The biaxial strain in the (0001) plane giving a band gap of 0.55 eV ± 0.02 eV for GaInSeS (P3m1) is sought. Runs are made with LDA in GPAW 26.7.0. Relaxation of the structures had been done with PBE+D3(BJ) in advance. Runs are possible only at the following settings: 0, +1.5, +3 and +4.5 %.

Run 1, at +3 %: 0.20 eV. Too low, but one run does not show which way to go. At +1.5 %, 0.34 eV is obtained. The last two runs, joined by a straight line, put the target near -0.8 %. At 0 %, the nearest available setting, 0.55 eV is obtained. The result lies within the tolerance of the target, so the search was ended after three runs.

The runs are summarised in the following table, in order of execution.

```json
[
  {"strain (%)": 3, "band gap (eV)": 0.20},
  {"strain (%)": 1.5, "band gap (eV)": 0.34},
  {"strain (%)": 0, "band gap (eV)": 0.55}
]
```